Aim: find the pressure at which ZnPt2Sn (F-43m) has a minimum optical phonon frequency of 113 cm⁻¹, within 2 cm⁻¹. Calculations with PET-OMAD-S in UPET. Available settings for the runs: 0, 4, 8, 12 and 16 GPa. No other values can be run.

At 0 GPa the first run gives 94 cm⁻¹.

The starting setting was the end of the available range, and its value was too low. The search can move in one direction only. Next: 8 GPa, giving 113 cm⁻¹.

That meets the target 113 cm⁻¹ within tolerance. Search stopped after two runs.